This section seeks the pressure for which LaB6 (Pm-3m) attains a minimum optical phonon frequency of 201.95 cm⁻¹, allowing a deviation of 0.90 cm⁻¹. The minimum optical phonon frequency is calculated with r2SCAN using VASP 6.6.1. Runs were possible at 0, 2, 4, 6 and 8 GPa only, and the discussion below is confined to these settings.

At 0 GPa, the initial calculation yields a value of 191.07 cm⁻¹. An extreme setting was chosen for the first run, and the result falls short of the target. Consequently the search is confined to one side of the range. The next run, at 2 GPa, returns 195.72 cm⁻¹.

Drawing a straight line through the two most recent results, the target would be met at approximately 4.7 GPa. The calculation is therefore made at 4 GPa, the nearest available setting, and gives 200.26 cm⁻¹. The value moved towards the target but did not reach it. A calculation further along, at 6 GPa, gives 204.51 cm⁻¹. The search ends without a setting that meets the tolerance. The settings 4 GPa and 6 GPa are adjacent, and their results enclose the target of 201.95 cm⁻¹, but both lie outside the permitted deviation. The closest result is that of 4 GPa, namely 200.26 cm⁻¹. Interpolating linearly between the two gives an estimate of about 4.8 GPa.